At what biaxial strain in the (001) plane does Cd3HgTe2Se2 (Pmm2) reach a density of 6.64 g/cm³, within 0.01 g/cm³? Calculations with LDA in VASP can answer that, as follows. Runs can be set up at -3, -2, -1 and 0 %, but not at any setting other than these.

I started at 0 %, which gives 6.51 g/cm³. The value so far is too low. Since stretching a crystal usually lowers its density, the next setting to try is -2 %, which gives 6.59 g/cm³.

The linear estimate from the last two runs is about -3.2 %. The nearest setting I can use is -3 %, and it gives 6.63 g/cm³. That is within tolerance of the target, so the search stops here.